The task is to find the pressure that brings the lattice parameter a of GaIn2BN4 (Cm) to 11.774 Å, within 0.003 Å, with PET-OMAD-S calculations in UPET. Runs could be performed at 0, 2, 4 and 6 GPa and at no other settings.

Starting at 0 GPa, the result is 11.840 Å. The result is too high, and because pressure usually shortens the lattice parameters, the search moves to 4 GPa, where the value is 11.801 Å.

Drawn through the last two runs, a straight line meets the target at about 6.8 GPa. The next run is at 6 GPa, the nearest setting, and gives 11.774 Å. The result meets the target of 11.774 Å within the tolerance, so the search stops here.